Search for the biaxial strain in the (010) plane that yields a target minimum direct gap in AlGa3O6 (Cm)

The biaxial strain in the (010) plane at which the minimum direct gap of AlGa3O6 (Cm) reaches 2.835 eV, within 0.008 eV, is determined from PBEsol calculations performed with Quantum ESPRESSO. Calculations were restricted to -2.25, -1.5, -0.75 and 0 %.

The search is started at -0.75 %, where 2.895 eV is obtained. Since the value is too high and its dependence on the setting is not yet known, a run at 0 % is added, giving 2.832 eV. The tolerance is therefore satisfied, and the search was completed after two runs.